### Finding the biaxial strain in the (100) plane at which GeO2 (rutile) reaches a target phonon-limited electron mobility at 300 K

I looked for the biaxial strain in the (100) plane that brings the phonon-limited electron mobility at 300 K of GeO2 (rutile) to 474 cm²/(V s), within 5 cm²/(V s), using PBEsol in Quantum ESPRESSO 7.5 and trying one setting after another. The mobility also draws on other calculations: HSE06 bands from VASP, and GGA electron–phonon couplings from Quantum ESPRESSO. The settings open to us are 0, +1.5, +3 and +4.5 %, and no other values can be run.

The first run, at +4.5 %, gave 506 cm²/(V s).

Because the run at the end of the range already gave too high a value, the remaining candidates all lay on one side of it. Of those, +1.5 % was next, and it gave 440 cm²/(V s).

From a linear estimate based on the last two runs, the target should lie near +3.0 %, so I went to the nearest available setting, +3 %, and got 477 cm²/(V s).

Since this lies within the tolerance, the search was complete after three runs.